We need the biaxial strain in the (001) plane that brings the volume per atom of TaCd3 (Cu3Au type) to 19.789 Å³, within 0.020 Å³. Runs are made with PET-OMat-S in UPET. The calculations cover -1, -0.5, 0, +0.5 and +1 %. No other settings are available.

The first run is at 0 %. It gives 19.915 Å³. The value so far is too high. Since stretching a crystal usually gives it more volume, the next setting is −0.5 %. It gives 19.834 Å³. The last two points, joined by a straight line, hit the target near −0.78 %. Next run: −1 %. Result: 19.746 Å³. No available setting hits the target. 19.789 Å³ lies between the results of the adjacent settings −1 % and −0.5 %, and both are outside the tolerance. The nearer one is −1 %, at 19.746 Å³. A linear estimate places the target at about −0.76 %.